Lattice parameter a of TaN (rock salt) as a function of pressure

Target: a lattice parameter a of 4.3889 Å ± 0.0020 Å for TaN (rock salt). Parameter varied: pressure. Method: PET-OMat-S, UPET 0.3.1. The protocol allows calculations at 0, 2.5, 5 and 7.5 GPa and at no intermediate or further settings.

An initial run at 0 GPa returns 4.4188 Å. At this stage the result is too high, and pressure usually shortens the lattice parameters. Setting 5 GPa is therefore run next. It gives 4.3971 Å. A straight line through the last two runs reaches the target at about 6.9 GPa. The nearest available setting is 7.5 GPa, which gives 4.3877 Å. With this result inside the tolerance, the search is concluded.